The band gap of 9 crystals that contain magnesium is computed candidate by candidate at the PBE level in CP2K until a value of 0.941 eV within 0.090 eV is obtained. All calculations were carried out on structures previously relaxed with PBEsol. The table below lists the previously known mean atomic mass of each candidate.

| candidate | structure | mean atomic mass (u) |
|---|---|---|
| MgZnCd2O4 | Pm | 47 |
| MgPd | CsCl type | 65 |
| KMgF3 | cubic perovskite | 24 |
| MgAg3 | Cu3Au type | 87 |
| MgZnO2 | Cm | 30 |
| Mg6TeS5 | P3m1 | 36 |
| CaMgTi2O6 | I-42m | 26 |
| MgZn7O8 | Pm | 38 |
| Mg2CdSnSe4 | P4/mmm | 74 |

Among crystals that contain magnesium, a smaller band gap has mostly been found together with a higher mean atomic mass in earlier work. The selection is guided accordingly.

The search begins with CaMgTi2O6, for which a band gap of 2.364 eV is calculated.

As the result is too high, MgZn7O8 is calculated next, its mean atomic mass of 38 u being higher. It yields 1.025 eV.

This result is within the tolerance, so this crystal was identified as the one sought.